Search among crystals that contain oxygen for a target band gap

Among 8 crystals that contain oxygen, one with a band gap of 7.07 eV (tolerance 0.10 eV) is sought. Candidates are calculated one by one using HSE06+D4 in the unnamed code. The geometries were taken from a previous relaxation with PBE. The table below gives the mean atomic mass of every candidate, known in advance.

```
candidate   structure  mean atomic mass (u)
ZnSiO3            R-3                    28
Cd2SiO4          Pbam                    45
Mg2Zn3CdO6       P31m                    38
Be2Al3GaO8         Pm                    21
Be2AlGa3O8         Pm                    27
SrCaO2           R-3m                    40
SiO2           rutile                    20
AlGaIn2O6          Cm                    42
```

Guiding rule, from earlier results for crystals that contain oxygen: the mean atomic mass and the band gap mostly move in opposite directions, so a higher mean atomic mass points to a smaller band gap.

The search begins with AlGaIn2O6, for which the result is 3.02 eV.

The result is too low. SiO2, with a lower mean atomic mass (20 u), follows and gives 7.10 eV.

This is the crystal that was looked for, and the search ends.